Which of 12 crystals that contain zirconium has a mean nearest-neighbour distance of 2.2004 Å, within 0.0200 Å? I worked through them one at a time with MACE-MPA-0 calculations in MACE.

These are the candidates and their mean atomic mass, which I already had.

| candidate | structure | mean atomic mass (u) |
|---|---|---|
| Zr4WC5 | R-3m | 61 |
| Zr3HfNb2N6 | P3m1 | 60 |
| Zr2Ni2PtRuSi4 | C222 | 71 |
| Zr2SiN4 | Imma | 38 |
| ZrHfTi2N4 | C2/m | 53 |
| La2ZrZnO6 | Fm-3m | 53 |
| ZrHfO4 | P4/mmm | 56 |
| LaZrAlPbO6 | F-43m | 56 |
| ZrHfPb2O6 | Imm2 | 78 |
| ZrSi3O8 | Pm | 25 |
| Zr2TiSiO8 | Cmm2 | 32 |
| Zr2HfTiO8 | P-42m | 45 |

Among crystals that contain zirconium, a higher mean atomic mass has mostly gone with a larger mean nearest-neighbour distance in earlier results. I relied on that when picking candidates. The first candidate is Zr2Ni2PtRuSi4, and its mean nearest-neighbour distance comes out as 2.4440 Å. Since the value is too high, the next choice is ZrHfTi2N4, whose mean atomic mass is lower at 53 u. The result is 2.1764 Å. The value is too low, so ZrHfO4 is tried next for its higher mean atomic mass of 56 u. It gives 2.2083 Å. That matches 2.2004 Å, so this is the crystal I was after, found in three runs.